### Pressure needed to reach a target lattice parameter c for HfSiC2 (P6_3mc)

For HfSiC2 (P6_3mc), runs with WC in SIESTA 5.4.2 search for the pressure that brings the lattice parameter c to 10.59 Å, within 0.01 Å. Sampling is restricted to 0, 2.5, 5, 7.5 and 10 GPa, with nothing in between.

A first calculation at 0 GPa returns 10.77 Å. So far the result is too high. Because pressure usually shortens the lattice parameters, the search turns to 2.5 GPa. The run there gives 10.73 Å. From the last two results, a straight line suggests roughly 11.3 GPa. The nearest choice is 10 GPa, which gives 10.59 Å. The target of 10.59 Å is met within the tolerance, and the search is complete after three runs.